At which biaxial strain in the (111) plane does the minimum direct gap of LiPb2IO6 (Fm-3m) come to 2.007 eV, within 0.008 eV? We determine this with AM05 in SIESTA. The crystal structures come from an earlier relaxation with PBE. The available settings are -3, -1.5, 0, +1.5 and +3 %, and no others.

At 0 %, the first run yields 2.070 eV. This lies above the target, and a single run does not show which way to go, so we make a second run at +3 %, which gives 1.959 eV. A straight line through the last two runs reaches the target at about +1.7 %. The nearest available setting is +1.5 %, and it gives 2.012 eV. This lies within the tolerance of the target, so the search ends.